**Effective electron mass across crystals that contain cadmium**

Target: an effective electron mass of 0.06 mₑ, within 0.01 mₑ. The candidates are 8 crystals that contain cadmium. We run PBEsol+D3 calculations in GPAW 26.7.0, one crystal after another. Structure relaxation was done separately, with PBE. The table below shows the band gap for each candidate. These values come from earlier calculations.

```
candidate,band gap (eV)
MgZnCdTe3 (P3m1),0.82
Ga2CdSe4 (I-4),1.25
MgCd2PbO4 (Amm2),0.90
Zn2CdTeS2 (Imm2),0.43
Zn2CdTe3 (P3m1),0.63
CdHgPCl (Pmm2),0.84
Mg2CdHgSe4 (Pmm2),0.79
Zn3CdTe2Se2 (P-4m2),0.63
```

Among crystals that contain cadmium, a larger band gap mostly goes with a larger effective electron mass. This comes from earlier results. It helps us pick the next candidate. For Ga2CdSe4, the first candidate, we get 0.13 mₑ. This is too high. So we pick a crystal with a smaller band gap: MgCd2PbO4, at 0.90 eV. It gives 0.70 mₑ. The rule of thumb fails for MgCd2PbO4. Its result moved away from the target, so the band gap is not the whole story. Since the value is too high, we look for a smaller band gap. Zn2CdTe3 has 0.63 eV. It gives 0.06 mₑ. This is the crystal the search was after. It took three runs to find it.